The question was which of 11 point defects in crystals that contain arsenic had a change in volume per atom of 1.248 %, within 0.100 %. The change in volume per atom was calculated with r2SCAN in VASP, one candidate at a time. Earlier calculations had already given the distance to the site's neighbours for every candidate. These values are collected below.

| candidate | crystal structure | defect | mean distance to neighbours (Å) |
|---|---|---|---|
| B4SbAs3 | Cm | 16.7% Si | 2.041 |
| Pd2As | P-62m | Si-doped, cell of 27 atoms | 2.530 |
| AlGa3SbAs3 | Pm | Ge-doped, cell of 32 atoms | 2.546 |
| Ga6SbAs5 | P31m | Si-doped, cell of 36 atoms | 2.411 |
| B5Sb2AsP2 | R3m | Sn-doped, cell of 30 atoms | 2.222 |
| AlGa2InAs4 | Pm | Hg-doped, cell of 32 atoms | 2.620 |
| Al2In4SbAs5 | Cm | Sn-doped, cell of 24 atoms | 2.719 |
| Al4Sb3As | I-42m | 25% Pb | 2.952 |
| Ga2In2Sb3As | Cm | Cd-doped, cell of 32 atoms | 2.762 |
| AlGaInAs3 | Imm2 | 16.7% Se | 2.646 |
| Ta2Nb2AsP3 | Pmm2 | 8.33% Si | 2.577 |

Among point defects in crystals that contain arsenic, a larger distance to the site's neighbours had mostly gone with a larger change in volume per atom in earlier results. The choice of candidates followed this trend. For Si-doped Ga6SbAs5, the first candidate, the change in volume per atom was 0.535 %. As the value was below the target, Si-doped Pd2As was calculated next, having a larger distance to the site's neighbours, 2.530 Å. It gave −0.574 %. The calculation for Si-doped Pd2As went against the rule of thumb and led away from the target. Evidently more than the distance to the site's neighbours mattered. The search went on. As the value was below the target, Sn-doped Al2In4SbAs5 was calculated next, having a larger distance to the site's neighbours, 2.719 Å. It gave 2.813 %. By a linear estimate through the last two results, the target lay at a distance to the site's neighbours of about 2.632 Å. Of those not yet calculated, Hg-doped AlGa2InAs4, at 2.620 Å, came closest. It gave 1.200 %. The crystal examined last was accordingly the one being looked for.